### Screening crystals of space group P-6m2 that contain antimony by product of resistivity and mean free path

Problem: which of 9 crystals of space group P-6m2 that contain antimony has a product of resistivity and mean free path of 8.1 ×10⁻¹⁶ Ω m², within 0.3 ×10⁻¹⁶ Ω m²? The product of resistivity and mean free path is calculated with PBEsol in VASP, one candidate at a time. The table gives the volume per atom of the candidates, taken from earlier calculations.

| candidate | volume per atom (Å³) |
|---|---|
| Cu2SnSb | 18.6 |
| InPd2Sb | 19.8 |
| Cu2AgSb | 17.4 |
| Sr2NiCuSb2 | 25.0 |
| InAu2Sb | 22.4 |
| InCu2Sb | 18.3 |
| InAg2Sb | 22.4 |
| BaPtSb | 29.0 |
| Ag2AuSb | 19.2 |

The choice is guided by earlier results for crystals of space group P-6m2 that contain antimony: in these, a larger volume per atom mostly comes with a larger product of resistivity and mean free path.

The first candidate is Cu2SnSb. Its product of resistivity and mean free path comes out at 9.9 ×10⁻¹⁶ Ω m². The value is above the target. The next candidate, Cu2AgSb, has a smaller volume per atom of 17.4 Å³ and yields 8.0 ×10⁻¹⁶ Ω m². The tolerance is met, and the search ends with this crystal.